For CS2 (rutile), which pressure gives a band gap of 4.21 eV, within 0.05 eV? We answer this with calculations in GPAW, using GLLB-SC. Before these calculations, the structures were relaxed with HSE06+D3. Only the settings 0, 0.5, 1 and 2 GPa are available for calculation.

The first run, at 0 GPa, gives 4.80 eV. With the first setting already at the limit of the range and its result too high, every remaining candidate lies on one side. Next in line is 0.5 GPa, with a result of 4.43 eV.

A straight line through the last two runs reaches the target at about 0.80 GPa. The nearest available setting is 1 GPa, which gives 4.22 eV. Since this is close enough to 4.21 eV, the search ends at this point.